This search asks at which share of Ge replaced by Si the net spin moment per atom of MnPdGe (P-62m) reaches 1.03 μB, within 0.01 μB. PBE calculations in CP2K 2026.2 answer it. Before these calculations, we relax all crystal structures with LDA. The data set contains runs at 0, 33.3, 66.7 and 100 % only.

The search begins at 66.7 %, which gives 1.05 μB. The value lies above the target. A single run cannot tell the direction, so we try 0 % next and obtain 1.12 μB. From a linear estimate through the last two points, the target lies near 86 %. We take 100 %, the nearest setting, and get 1.03 μB. This value falls within the tolerance of the target, so the search ends here after three runs.